# Selecting from crystals of four elements by longitudinal speed of sound

We look for a crystal with a longitudinal speed of sound of 6.8 km/s within 0.1 km/s among 11 crystals of four elements. Each candidate gets its own PET-OMAD-S calculation in UPET. The table below lists the mean nearest-neighbour distance for each candidate, taken from earlier calculations.

```
candidate   structure  mean nearest-neighbour distance (Å)
TaNb3Bi2P2       Pmm2                                2.638
Al5GaPN5         P3m1                                1.940
CdHg3TeS3        P3m1                                2.564
MgIn4CdTe8      F-43m                                2.851
AlGa3Ag4S8         C2                                2.334
Y3ScNi4Bi4      P-43m                                2.721
InAg4Au2Sn       P3m1                                2.869
ZrTaV2N4         R-3m                                2.116
Mg2GaIn3O8       R-3m                                2.046
Hf2TaC2N        P-3m1                                2.247
Li2Zn2AsP       P-4m2                                2.485
```

Among crystals of four elements, a larger mean nearest-neighbour distance mostly goes with a lower longitudinal speed of sound, according to earlier results. This guides our choice of candidates.

First we compute AlGa3Ag4S8 and find a longitudinal speed of sound of 4.6 km/s.

That is too low, so we take a crystal with a smaller mean nearest-neighbour distance: Al5GaPN5, with 1.940 Å. It gives 8.8 km/s.

Fitting a straight line to the last two results places the target at a mean nearest-neighbour distance of about 2.128 Å. ZrTaV2N4, at 2.116 Å, is the closest of those left, and its result is 6.8 km/s.

The search ends with ZrTaV2N4, which gives 6.8 km/s and meets the target of 6.8 km/s.